This search finds the biaxial strain in the (001) plane that gives FeNiRu2 (C2/m) a density of states near the Fermi level of 1.227 states/eV per atom, within 0.005 states/eV per atom. Each run is a PBEsol calculation in GPAW 26.7.0. The accessible settings are limited to -2.4, -1.2, 0, +1.2 and +2.4 %.

The first run, at 0 %, gives 1.181 states/eV per atom. One run cannot show the direction for a value below the target. A run at +2.4 % is added and gives 1.228 states/eV per atom. This matches the target within the tolerance. The search ends here, after two runs. Exactly 1.227 states/eV per atom would follow at about +2.35 %, by interpolation between the runs.